Matching a required minimum direct gap within crystals of space group Fd-3m

We calculate the minimum direct gap of 12 crystals of space group Fd-3m one by one with r2SCAN in the unnamed code until one lands within 0.10 eV of 4.10 eV. We have the mean atomic mass for all candidates in advance, as listed here.

| candidate | mean atomic mass (u) |
|---|---|
| Hf3N4 | 84 |
| SnS2 | 61 |
| Ge3N4 | 39 |
| Y2Pt2O7 | 62 |
| Zr3N4 | 47 |
| TiO2 | 27 |
| Lu2Hf2O7 | 74 |
| Sn3N4 | 59 |
| Y2Hf2O7 | 59 |
| Sn2Sb2O7 | 54 |
| GeO2 | 35 |
| Si3N4 | 20 |

Among crystals of space group Fd-3m, those with a higher mean atomic mass mostly have a smaller minimum direct gap, according to earlier results. We use this to choose the next candidate.

First, GeO2 yields 3.76 eV.

The value undershoots, so we select TiO2, whose mean atomic mass of 27 u is lower. This gives 3.79 eV.

To raise the value, we pick a crystal with a lower mean atomic mass, Si3N4 at 20 u. It gives 4.05 eV.

That value meets the target, which identifies this crystal and ends the search.